Finding the right c-axis Drude plasma energy among crystals that contain titanium

We have 10 crystals that contain titanium to choose from. We want one with a c-axis Drude plasma energy of 7.2 eV, give or take 0.2 eV. Each candidate is calculated in turn with PBE in VASP.

The table below lists the volume per atom for every candidate, taken from earlier calculations.

| candidate | volume per atom (Å³) |
|---|---|
| TiW4 (I4/m) | 16.1 |
| TiTaCuRu (P4mm) | 15.1 |
| TiSiN (I-4m2) | 11.4 |
| HfTiSnN3 (P3m1) | 13.6 |
| TiTaCN (P4/mmm) | 10.5 |
| ZrTiN2 (P4/mmm) | 11.0 |
| TiNb2CN2 (P-3m1) | 10.6 |
| HfTiB2 (R-3m) | 12.9 |
| TiAl5 (P-62m) | 16.5 |
| Hf2TiC2N (I4mm) | 11.6 |

Earlier results for crystals that contain titanium show that those with a larger volume per atom mostly have a lower c-axis Drude plasma energy. We use this to guide the choice.

1. First candidate: Hf2TiC2N. Its c-axis Drude plasma energy is 5.0 eV.
2. This is too low, so we go to a crystal with a smaller volume per atom. That is TiTaCN, with 10.5 Å³. Its result is 7.3 eV.

This is the crystal we were looking for.